The task was to identify which of 10 crystals that contain barium has an elastic constant C44 of 70.04 GPa within 2.00 GPa. The elastic constant C44 was computed successively for individual candidates with SevenNet-l3i5 in SevenNet 0.13.0. Values of the mean nearest-neighbour distance from earlier calculations are collected for all candidates in the following table.

```
candidate,structure,mean nearest-neighbour distance (Å)
Ba2Sr2P2O,I4/mmm,2.823
BaNaZrTaO6,F-43m,2.202
Ba2TiNbO6,Fm-3m,2.209
Ba4CaO5,I4/m,2.601
BaSrTaInO6,F-43m,2.206
Ba2NbRuO6,Fm-3m,2.213
BaHF,half-Heusler,2.700
BaTaNO2,P4mm,2.157
BaLaRu2O6,Fm-3m,2.182
Ba2HfNbO6,P4/mmm,2.256
```

For crystals that contain barium, earlier results indicate that the elastic constant C44 is mostly lower where the mean nearest-neighbour distance is larger. The search made use of this relation.

We began with Ba4CaO5, for which the elastic constant C44 is 36.57 GPa. With the value below the target, the search moved to Ba2HfNbO6, a crystal with a smaller mean nearest-neighbour distance (2.256 Å), which gives 69.08 GPa. With the tolerance met, this crystal is identified as the one sought.